Calculations with G0W0@PBE, performed in ABINIT, are used to locate the biaxial strain in the (001) plane at which KMgF3 (cubic perovskite) has a band gap of 11.55 eV, within 0.02 eV. The atomic positions and cell shapes come from a prior relaxation at the PBEsol level. Calculations are available only at the following settings: -1.6, -0.8, 0, +0.8 and +1.6 %.

Starting at 0 % gives a value of 11.37 eV. The result is too low. To learn which way the value moves, a second calculation is made at +0.8 %, which returns 11.28 eV. The two latest results, joined by a straight line, suggest about -1.60 %. At -1.6 %, the closest available value, the calculation gives 11.54 eV. That is close enough to the target of 11.55 eV, so the search stops after three runs.

The following table summarises each of these runs in turn, from the first to the last.

```
strain (%)  band gap (eV)
0                   11.37
0.8                 11.28
-1.6                11.54
```